## The biaxial strain in the (0001) plane at which Na3Sb (P6_3/mmc) reaches a given band gap

At what biaxial strain in the (0001) plane does the band gap of Na3Sb (P6_3/mmc) come to 0.995 eV, within 0.004 eV? This is answered by calculations with r2SCAN, carried out in the unnamed code. Calculations exist at -1.5, -0.75, 0, +0.75 and +1.5 %. Settings in between were not run.

The first setting tried is 0 %, and the result is 0.983 eV. This is too low. With one run it is not yet clear which way to go, so a second run is made at −1.5 %. It gives 1.018 eV. The last two runs define a straight line that meets the target at about −0.51 %. The nearest setting available is −0.75 %, where the calculation gives 1.002 eV. The search ends without a match. Of the available settings, −0.75 % and 0 % are neighbours, and their results fall on either side of 0.995 eV. Neither lies within the tolerance. The nearer one is −0.75 %, at 1.002 eV. Interpolating linearly between them gives about −0.47 % for the target.